Calculations with MACE-MPA-0 in MACE are used to locate the pressure at which the density of AlIn3As3P (Pm) equals 5.11 g/cm³ to within 0.02 g/cm³. Runs are available only at 0, 1.5, 3, 4.5 and 6 GPa.

We begin at 3 GPa and obtain 5.02 g/cm³. Because pressure raises the density, a value that is too low calls for a move toward 6 GPa. That run gives 5.21 g/cm³. A linear estimate from the last two runs puts the target near 4.4 GPa. The closest setting available is 4.5 GPa, and it yields 5.11 g/cm³. The result matches the target of 5.11 g/cm³ within the tolerance, so the search stops after three runs.